Finding the biaxial strain in the (010) plane that gives TiCl2F2 (Cmmm) a set density

We want to find the biaxial strain in the (010) plane at which the density of TiCl2F2 (Cmmm) reaches 2.31 g/cm³, within 0.01 g/cm³. We answer this with calculations using rev-vdW-DF2 in VASP. The runs are limited to -1, -0.5, 0, +0.5 and +1 %.

We start at 0 %. The result is 2.29 g/cm³.

The result was too low, so the setting had to change. From physics, stretching a crystal usually lowers its density. This points to −1 %, which gave 2.33 g/cm³.

A straight line through the last two runs reaches the target at about −0.50 %. The nearest setting we can use is −0.5 %. It gives 2.31 g/cm³.

That is close enough to the target of 2.31 g/cm³. The search stops here.

Every run from the steps above appears in the table below, with the first run at the top.

```
strain (%)  density (g/cm³)
0                      2.29
−1                     2.33
−0.5                   2.31
```